Finding the pressure that gives Si5GeN8 (R-3m) a chosen lattice parameter a

At which pressure does the lattice parameter a of Si5GeN8 (R-3m) equal 5.485 Å, within 0.003 Å? Calculations with PET-OMAD-S in UPET settle it. Only 0, 3, 6, 9 and 12 GPa can be used. Other settings are not available for runs.

The search starts at 9 GPa. The result is 5.475 Å. So far the result is too low. Since pressure usually shortens the lattice parameters, the search moves to 3 GPa. That run gives 5.509 Å. The last two runs suggest, on a straight line, a setting of about 7.2 GPa. The nearest available one is 6 GPa. At 6 GPa, the value is 5.491 Å. The search ends without a match. The results for 6 GPa and 9 GPa bracket 5.485 Å. No setting lies between them. Neither is close enough. The best is 6 GPa, which gives 5.491 Å. A line through both results crosses the target near 7.1 GPa.